Our target is a minimum direct gap of 1.67 eV, with a tolerance of 0.20 eV. The candidates are 13 crystals that contain aluminium. We compute their minimum direct gaps one by one with PBE0@PBE in GPAW. The geometries used here come from an earlier relaxation with r2SCAN.

The mean atomic mass of each candidate is already known. It is listed below.

```
candidate,structure,mean atomic mass (u)
InAlSb2,P3m1,96.33
Al2GaInN4,Cm,36.82
Al3SbAs2,Cm,58.76
Al5Ga3As8,P3m1,58.97
Al5Ga3N8,Pm,28.51
La3AlO6,Amm2,53.97
Al2SbP,R3m,51.67
AlAs,zinc blende,50.95
AlIn2AsP2,Imm2,65.58
K2NaAlF6,Fm-3m,24.22
Al6AsP5,C222,32.64
AlIn2N3,Imm2,49.77
Al4CdO7,C2/c,27.69
```

Among crystals that contain aluminium, a higher mean atomic mass mostly goes with a smaller minimum direct gap. This is known from earlier results. It helps us choose the next candidate.

We start with AlIn2N3. The calculation gives 2.17 eV. We are above the target. We therefore move to a higher mean atomic mass. The candidate La3AlO6 has 53.97 u and gives 5.66 eV. For La3AlO6, the value went the wrong way. So the mean atomic mass does not fully determine the outcome. The search goes on. We are above the target. We therefore move to a higher mean atomic mass. The candidate InAlSb2 has 96.33 u and gives 1.58 eV. The tolerance is met. We have found the crystal after three runs.